We're looking through 15 crystals of space group P3m1 that contain nitrogen for an effective hole mass of 0.28 mₑ, with a tolerance of 0.06 mₑ. The effective hole mass of each candidate is calculated with r2SCAN in GPAW as we go. Just so it's clear where the structures come from, they had been relaxed with PBEsol beforehand, not with the method used for these values.

We can write down the minimum direct gap for each candidate, since earlier calculations already give it:

```
candidate	minimum direct gap (eV)
InAlN2	1.368
AlGa2N3	2.968
ScAlInN3	2.733
YGa4BN6	2.164
Ga4InBN6	1.166
YScAlN3	1.932
ScGaN2	2.807
AlBN2	5.558
YScN2	2.197
ScAl2InN4	2.129
AlB3P2N2	0.948
AlBAsN	0.795
YAlN2	2.953
YScGaN3	2.229
InBN2	1.093
```

Here is what guides the choice: among crystals of space group P3m1 that contain nitrogen, a larger minimum direct gap mostly goes with a larger effective hole mass, going by earlier results.

The first candidate is ScGaN2, and it gives 2.53 mₑ. The value is too high. A crystal with a smaller minimum direct gap is taken next, AlBAsN (0.795 eV), and gives 0.30 mₑ. That matches 0.28 mₑ, so the search ends here after two runs.